A search of crystals of three elements for a given band gap

The question in this section is which of 12 crystals of three elements has a band gap of 0.30 eV, to within 0.05 eV. The band gap was calculated one candidate at a time with WC in ABINIT 10.8.3. Prior to the calculations reported here, each structure was relaxed with PBE.

The table below gives the mean atomic mass of every candidate, which was known beforehand.

| candidate | mean atomic mass (u) |
|---|---|
| MoSO (half-Heusler) | 48 |
| CeSO (half-Heusler) | 63 |
| ZrHf4C5 (I4/mmm) | 87 |
| Ga3SbAs2 (P3m1) | 80 |
| AgTe2Se (I4/mmm) | 111 |
| LiNbS3 (R3c) | 39 |
| TiSiO4 (Cmmm) | 23 |
| HfSO (half-Heusler) | 76 |
| CaTiO3 (Amm2) | 27 |
| NaNbS2 (P6_3/mmc) | 45 |
| Zr2TiC3 (I4/mmm) | 44 |
| GeTe4C (C2) | 99 |

For crystals of three elements, earlier results suggest that a higher mean atomic mass usually goes with a smaller band gap. This trend helped to decide which candidate to try next.

The calculation for CaTiO3, the first candidate, gives 2.30 eV. As this is too high, a crystal with a higher mean atomic mass was needed, and AgTe2Se, at 111 u, gives 0.00 eV. The last two results give a linear estimate of about 100 u for the mean atomic mass. Among those left, GeTe4C comes nearest at 99 u, and its result is 0.28 eV. This lies close enough to the target of 0.30 eV, so the search ended with this crystal after three runs.